Which of these 8 crystals that contain bromine has a band gap of 0.393 eV, within 0.040 eV? We calculate the band gap one candidate at a time, using PBEsol in GPAW. The candidates and their formation energy, as found in earlier calculations, are as follows.

| candidate | formation energy (eV/atom) |
|---|---|
| Ba2PBr (R-3m) | -1.640 |
| Zn2PBr (P2) | -0.386 |
| CsCdI2Br (C2) | -1.191 |
| BaNa2BrN (P4/mmm) | -0.698 |
| K2WI3Br3 (R3m) | -0.977 |
| Fe2PBr (R-3m) | -0.168 |
| RbAu3IBrCl2 (P4/mmm) | -0.264 |
| Rb2Ge2I3Br3 (Cm) | -1.098 |

Guide for the choice: among crystals that contain bromine, a higher formation energy has mostly come with a smaller band gap in earlier results. First candidate: CsCdI2Br. Its band gap is 1.337 eV. Too high, so we look for a higher formation energy. RbAu3IBrCl2 has -0.264 eV/atom. It gives 0.000 eV. The last two results, on a straight line, point to a formation energy of about -0.536 eV/atom. Zn2PBr (-0.386 eV/atom) is nearest and gives 0.391 eV. This crystal fits the target 0.393 eV. The search ends here, after three runs.